Screening crystals that contain silicon for a given longitudinal speed of sound

Question: which of 13 crystals that contain silicon has a longitudinal speed of sound of 4.99 km/s, within 0.10 km/s? The longitudinal speed of sound is calculated with PET-OMat-S in UPET, one candidate at a time.

From earlier calculations, the candidates have the following values of volume per atom.

| candidate | structure | volume per atom (Å³) |
|---|---|---|
| HfSi3Ge2N8 | Cm | 9.95 |
| Co3PtSi3Ge | R3 | 12.20 |
| SiGe5Sn6 | Cm | 29.71 |
| Nb3Co3Si2Ge | P-6 | 13.84 |
| SiC4 | R-3m | 7.65 |
| Ta2CoNiSi2 | R3m | 14.97 |
| TiTaSi3Ge | C2 | 14.89 |
| SiGe9 | I-4m2 | 23.53 |
| ZrNbSi2 | Pmmm | 17.07 |
| Co3RuSi8 | Cmmm | 13.57 |
| HfMoSiC | R3m | 14.31 |
| ZrPdRuSi2 | I-4m2 | 15.75 |
| TiNi6Ir2Si3 | Pm | 12.08 |

For crystals that contain silicon, earlier results indicate that the longitudinal speed of sound is mostly lower where the volume per atom is larger. The search uses this to decide which candidate to try.

The search starts with SiGe5Sn6. The result is 3.98 km/s.

Below the target. A smaller volume per atom is needed, so SiGe9 comes next, with 23.53 Å³. Its result is 4.93 km/s.

That matches 4.99 km/s. Search done after two runs.